Finding the strain along [010] under uniaxial stress that sets the density of W3MoSi8 (C2/m)

Worked exercise: using MACE-MPA-0 in MACE 0.3.16, determine the strain along [010] under uniaxial stress for which the density of W3MoSi8 (C2/m) equals 8.996 g/cm³ to within 0.007 g/cm³. It should be borne in mind that the computations are limited to -1.5, -0.75, 0, +0.75 and +1.5 %.

A first calculation at −0.75 % yields 8.960 g/cm³.

As the current value is too low and stretching a crystal usually lowers its density, the search moves to −1.5 %. This gives 8.995 g/cm³.

This is within the tolerance, so the search stops here.